# Search of crystals that contain tin for a specified value of volume per atom

From a set of 15 crystals that contain tin, a crystal with a volume per atom of 38.89 Å³ is sought, with a tolerance of 1.00 Å³. The volume per atom is computed for one candidate at a time using PBE in the unnamed plane-wave code. Each candidate is listed below together with its mean atomic mass, which is already known.

```
candidate	structure	mean atomic mass (u)
SnCl3	Cu3Au type	56
Si2Sn	R-3m	58
CsSnI3	cubic perovskite	126
Ga2SnO4	P6_322	46
Si2Sn5	I4/mmm	93
AgSn2SeI3	P1	115
SnTe	I-4m2	123
SnC2	Pnnm	48
CdSn2Te3	R32	122
SnAsTe3	P4/mmm	115
Sn2S3	P-3m1	67
SnSe2	I4_1/amd	92
SnPb2S3	I4/mmm	105
CoSn	CsCl type	89
SnO2	Cmm2	50
```

Earlier results for crystals that contain tin show that those with a higher mean atomic mass mostly have a larger volume per atom. This relation is used to guide the choice of candidates.

SnCl3 is taken as the first candidate. The calculated volume per atom is 23.54 Å³. The value lies below the target. The search therefore moves to Si2Sn5, whose mean atomic mass of 93 u is higher, and obtains 35.78 Å³. From the last two results, a linear estimate indicates a mean atomic mass of approximately 102 u. The next candidate is therefore SnPb2S3 (105 u), with the result 26.46 Å³. Contrary to expectation, the result for SnPb2S3 is further from the target. The mean atomic mass alone does not account for the behaviour, and the search continues. Since the result falls short of the target, the next candidate should have a higher mean atomic mass. SnTe, at 123 u, is selected and yields 46.79 Å³. This is too high, so a crystal with a lower mean atomic mass is chosen next: AgSn2SeI3, with a mean atomic mass of 115 u. It gives 38.72 Å³. This is the crystal that was sought, and the search concludes here.